# A target mean nearest-neighbour distance among crystals that contain osmium

We look among 10 crystals that contain osmium for one whose mean nearest-neighbour distance is 2.644 Å, to within 0.010 Å. Each candidate is calculated separately with PET-MAD-S 1.6 in UPET 0.3.1. The table lists the known mean atomic mass of each candidate.

```
candidate         mean atomic mass (u)
OsPb (P2_13)                    198.71
TiOs (CsCl type)                119.05
OsSe2 (Pa-3)                    116.06
YOs2Si2 (I4/mmm)                105.11
LuOs3B2 (P6/mmm)                127.88
Al2Os (Pnma)                     81.40
Ta4RuOs3 (C2)                   174.44
RuOs (C2/m)                     145.65
LaOs4P12 (Im-3)                  74.80
ScOs2 (P6_3/mmc)                141.81
```

Earlier results for crystals that contain osmium show that those with a higher mean atomic mass mostly have a larger mean nearest-neighbour distance. That guides the choice here.

1. First candidate: LuOs3B2. Its mean nearest-neighbour distance comes out at 2.324 Å.
2. Too low, so we go to a higher mean atomic mass: OsPb (198.71 u), which gives 2.762 Å.
3. The last two results, on a straight line, point to a mean atomic mass of about 179.63 u. Ta4RuOs3 is closest with 174.44 u and gives 2.698 Å.
4. On a straight line through the last two points, the target needs a mean atomic mass of roughly 153.96 u. Nearest among those left: RuOs, at 145.65 u. It gives 2.650 Å.

That matches the target of 2.644 Å, so this crystal is the one, found after four runs.